### Selecting a crystal by Young's modulus from among crystals that contain magnesium

Which of the 17 crystals that contain magnesium has a Young's modulus of 32 GPa, to within 4 GPa? The Young's modulus is calculated for one candidate at a time with SevenNet-0 in SevenNet 0.13.0.

Values of formation energy from earlier calculations are available for all candidates:

| candidate | structure | formation energy (eV/atom) |
|---|---|---|
| CaMg3Te8 | R-3 | −0.68 |
| MgTiO3 | C2/c | −2.94 |
| Mg2ZnCd3O6 | Cm | −1.63 |
| MgPt4Sn | F-43m | −0.44 |
| MgAu | CsCl type | −0.62 |
| MgCoNi2C | P4/mmm | −0.13 |
| Mg2Ge2As3P | C2 | −0.30 |
| MgZr3 | Pm-3n | 0.05 |
| Mg3HgO4 | P2/m | −1.99 |
| MgZn2CdSe4 | Cm | −0.82 |
| Mg3Ni4Si3 | Pm | −0.39 |
| MgZn2CdO4 | P1 | −1.61 |
| Mg6CdO7 | I4/mmm | −2.43 |
| Mg4GeSnO8 | P3m1 | −2.21 |
| MgSn4Se2S3 | Cm | −0.59 |
| MgZnSi2O6 | I222 | −2.55 |
| CaMgTe4 | P2_1/c | −0.80 |

For crystals that contain magnesium, earlier calculations indicate that a lower Young's modulus mostly accompanies a higher formation energy. The candidates are ranked accordingly. The search starts with MgZnSi2O6. Its Young's modulus comes out at 87 GPa. Too high. The next choice is MgZn2CdO4, whose formation energy of −1.61 eV/atom is higher, and it yields 79 GPa. The result lies above the target. We therefore move to a higher formation energy and try MgAu (−0.62 eV/atom), which gives 34 GPa. With this result inside the tolerance, the crystal sought has been found.